Finding the share of As replaced by Sb at which In2AsP (P3m1) reaches a wanted longitudinal speed of sound

Question: for which share of As replaced by Sb is the longitudinal speed of sound of In2AsP (P3m1) equal to 3.8 km/s, within 0.1 km/s? I settle it with calculations at the PBE level in the unnamed plane-wave code. Runs are only possible at 0, 33.3, 66.7 and 100 %.

My first calculation is at 0 %, and the result is 4.2 km/s. Starting from the extreme setting gave a value that is too high, so I move inward to 66.7 %. The result is 4.0 km/s. The last step went the right way but not far enough, so I go on to 100 %. It gives 3.8 km/s. This satisfies the tolerance, so no further run is needed.